Question: at what pressure does the mean nearest-neighbour distance of RbNaO (P4/nmm) reach 2.29 Å, within 0.01 Å? I answered this with PBEsol calculations in Quantum ESPRESSO. There are no runs outside 0, 1.5, 3 and 6 GPa, so intermediate settings cannot be checked.

At 0 GPa the result is 2.34 Å. The last value is too high, and pressure usually brings the atoms closer together. The next setting is therefore 3 GPa, with a result of 2.31 Å. The last two runs, joined by a straight line, reach the target at roughly 5.0 GPa. At 6 GPa, the nearest possible setting, the result is 2.29 Å. That is within the tolerance of the target, so the search stops here after three runs.